# Screening crystals of three elements for a target bulk modulus

We look for a crystal with a bulk modulus of 129.46 GPa, within 7.00 GPa, among 11 crystals of three elements. Each candidate is calculated separately with r2SCAN, using the unnamed code. Earlier calculations provide the volume per atom for every candidate. These values are collected in the following table.

```
candidate  structure  volume per atom (Å³)
ScWO4           Cmmm                 11.58
Sc2InN3       I4/mmm                 11.82
Al2PN          P-4m2                 14.80
ThBiTe        P4/nmm                 31.53
Yb4SeS3        Pm-3m                 22.30
VWC            I-4m2                 11.79
SiGe2Sn        P-4m2                 24.77
MoSiC2        P6_3mc                 11.62
Ti2CrPt      Heusler                 14.48
MgSn2P2         R-3m                 22.35
TiSi3O8         P2/m                  8.43
```

Earlier results for crystals of three elements show that those with a larger volume per atom mostly have a lower bulk modulus. This trend guides the choice of the next candidate.

1. We begin with ThBiTe, for which the calculation gives 69.76 GPa.
2. The value is below the target. The next candidate therefore has a smaller volume per atom: SiGe2Sn, at 24.77 Å³, gives 67.17 GPa.
3. The result for SiGe2Sn went in the opposite direction to what the rule of thumb suggests, so the volume per atom is not the whole story. We go on with the search. As the result falls short of the target, we turn to a crystal with a smaller volume per atom, namely Yb4SeS3 (22.30 Å³), which yields 63.89 GPa.
4. The calculation for Yb4SeS3 did not follow the rule of thumb, as its result lies further from the target. The volume per atom is thus only a rough guide, and the search proceeds. Since the last result is too low, Ti2CrPt is chosen next for its smaller volume per atom of 14.48 Å³. The calculation gives 201.05 GPa.
5. The result lies above the target, so the next choice is Al2PN, with a larger volume per atom of 14.80 Å³. This gives 129.82 GPa.

Its result matches the target of 129.46 GPa within the tolerance, so the search stops after five runs with this crystal.